The question here is which share of In replaced by Sc brings the static permittivity of GaIn3O6 (R3) to 14.9, with a tolerance of 0.3. The runs were done with PBEsol in VASP 6.6.1. Keep in mind that runs can be done only at 0, 33.3, 66.7 and 100 %.

Starting at 100 %, we get 19.4. Since the first run already used a setting at the edge of the range and gave too high a value, only one direction is left. The run with 66.7 % gives 17.4.

A linear estimate from the last two runs puts the target near 25 %. We run at 33.3 %, the closest setting available, and get 15.1. This result is close enough to 14.9, so we stop here.